Among 11 films that contain arsenic, we look for one with an ionisation energy of 5.8 eV, within 0.1 eV. The ionisation energy is calculated with r2SCAN in the unnamed code for one candidate after another.

We start from values of mean nearest-neighbour distance that were already calculated for every candidate:

```
candidate          crystal structure                    film  mean nearest-neighbour distance (Å)
Al3As2P(11-20)                  P3m1                   4.0 Å                                2.339
Al4GaAsP4(11-20)                 R3m                   7.8 Å                                2.341
Ga2AgAsSe2(100)                I-4m2                   4.0 Å                                2.376
Ga2SbAs(11-20)                     –  8 Å, As at the surface                                2.489
RbPb2AsBr2(11-20)              P-6m2                   4.3 Å                                2.964
In5Sb2AsP2(11-20)                R3m                   8.7 Å                                2.622
Cd2Ge2As3N(110)                    –   8 Å, N at the surface                                2.210
GaInAsP(010)                      Cm                   4.1 Å                                2.370
GaIn4Sb3As2(010)                  Cm                   8.9 Å                                2.642
SrCuAs(11-20)               P6_3/mmc                   8.4 Å                                2.580
GaIn4As5(010)                   Imm2                  10.8 Å                                2.567
```

Earlier results for films that contain arsenic show that those with a larger mean nearest-neighbour distance mostly have a lower ionisation energy. We use this to guide the choice.

1. The search opens with GaIn4Sb3As2(010). Its ionisation energy is 4.9 eV.
2. Since we are below the target, we choose a crystal with a smaller mean nearest-neighbour distance. GaInAsP(010), at 2.370 Å, gives 5.7 eV.

That is close enough to the target of 5.8 eV, so this crystal is our answer.